Here we're looking for the biaxial strain in the (100) plane that gives NiB (Cmcm) a volume per atom of 7.52 Å³, within 0.01 Å³. The calculations are done with LDA in SIESTA. Keep in mind that the choices are -3.6, -2.4, -1.2 and 0 %. We can't do a run at any other setting.

Starting at 0 %, we get 7.67 Å³.
So far the result is too high. The physics helps here: stretching a crystal usually gives it more volume. Following that, we pick -1.2 %, which comes out at 7.60 Å³.
The linear estimate from the last two runs puts the target at about -2.6 %. At -2.4 %, the nearest option, we get 7.52 Å³.
This is close enough to 7.52 Å³, within the tolerance, so the search is done after three runs.